**Searching crystals that contain arsenic for a target estimated Vickers hardness**

Among 11 crystals that contain arsenic, we look for one whose estimated Vickers hardness equals 4.35 GPa to within 0.08 GPa. The estimated Vickers hardness is calculated with PET-OMAD-S in UPET, one candidate after another.

From earlier calculations we already know the formation energy of each candidate, as listed in the following table.

| candidate | formation energy (eV/atom) |
|---|---|
| AlIn6As7 (I-4m2) | -0.22 |
| Al2AsP (P2_1/m) | -0.23 |
| Al2InBSb2As2 (Amm2) | 0.06 |
| AlGaAsP (I2_12_12_1) | -0.42 |
| AlGa2AsP2 (I-4m2) | -0.42 |
| GaIn3SbAs2P (Pm) | -0.17 |
| Ga4SbAs2P (Cm) | -0.26 |
| Al3GaSbAs2P (Pm) | -0.32 |
| Al3In2SbAs4 (Cm) | -0.27 |
| Al2AsP (P3m1) | -0.49 |
| Ga4SbAs2P (I-42m) | -0.27 |

Among crystals that contain arsenic, a higher formation energy has mostly gone together with a lower estimated Vickers hardness in earlier results. We use this trend to decide which candidate to try next.

1. The search opens with AlIn6As7, whose calculated estimated Vickers hardness is 3.95 GPa.
2. As the last result is too low, we pick Al3In2SbAs4, whose formation energy of -0.27 eV/atom is lower, and find 4.33 GPa.

That falls within the tolerance, so the search ends here with this crystal after two runs.